Goal: a volume per atom of 18.241 Å³ (within 0.050 Å³) for V2Se3S (P3m1), to be reached by adjusting the biaxial strain in the (0001) plane. All runs used PBE+D3(BJ) in VASP 6.6.1. Runs were possible only at -2, -1, 0, +1 and +2 %.

Run 1 was made at 0 % and gave 18.508 Å³. Result too high. Because stretching a crystal usually gives it more volume, the search moved to −2 %, which returned 17.989 Å³. A straight line through the last two runs reached the target at about −1.0 %. The nearest available setting was −1 %, which gave 18.258 Å³. The result lay within the tolerance, so the search stopped there.